**Picking a crystal by formation energy among crystals that contain indium**

We search 8 crystals that contain indium for a formation energy of -1.8755 eV/atom, within 0.0600 eV/atom, using revPBE calculations in GPAW, one candidate after another.

The table below lists the volume per atom of every candidate, taken from earlier calculations.

\begin{tabular}{lr}
\hline
candidate & volume per atom (Å³) \\
\hline
GaIn2AsP2 (Cm) & 26.038 \\
AlInO3 (R3c) & 10.765 \\
InAlSb2 (P-4m2) & 33.576 \\
Al2GaInN4 (P3m1) & 12.501 \\
AlGa2InO6 (R3) & 10.671 \\
Y3InC (Pm-3m) & 24.173 \\
AlInCu2O4 (P-3m1) & 12.494 \\
InCuTe2 (P-4m2) & 32.020 \\
\hline
\end{tabular}

The choice is guided by earlier results for crystals that contain indium, where a higher formation energy is mostly found together with a larger volume per atom. First, AlInCu2O4 is calculated, giving -1.3471 eV/atom. Too high. A smaller volume per atom is needed, so AlGa2InO6 (10.671 Å³) is next, giving -1.8361 eV/atom. The search among the candidates therefore ends with this crystal, whose result lies within the tolerance.